Crystals of space group P3m1: looking for a suitable minimum direct gap

I looked for one of 8 crystals of space group P3m1 with a minimum direct gap of 0.9 eV within 0.1 eV, calculating the candidates one by one with PBEsol+D3 in GPAW. The crystal structures themselves come from an earlier relaxation with r2SCAN+D3(BJ).

For guidance, the table below gives the known mean atomic mass of each candidate.

```
candidate	mean atomic mass (u)
Ga4Se3S	68
Ga8Se5S3	66
Al8Se5S3	44
In8Se5S3	88
Al4Se3S	47
Zn2PI	72
Ga4In4Se7S	83
Ga7InSe7S	74
```

I chose candidates with one trend in mind: in earlier results for crystals of space group P3m1, those with a higher mean atomic mass tend to have a smaller minimum direct gap.

The first candidate was Al4Se3S, with a minimum direct gap of 2.0 eV.

Being above the target, this pointed towards a higher mean atomic mass, so I took Ga7InSe7S next, with a mean atomic mass of 74 u, and got 0.8 eV.

This crystal fits the target, so no further candidates needed checking.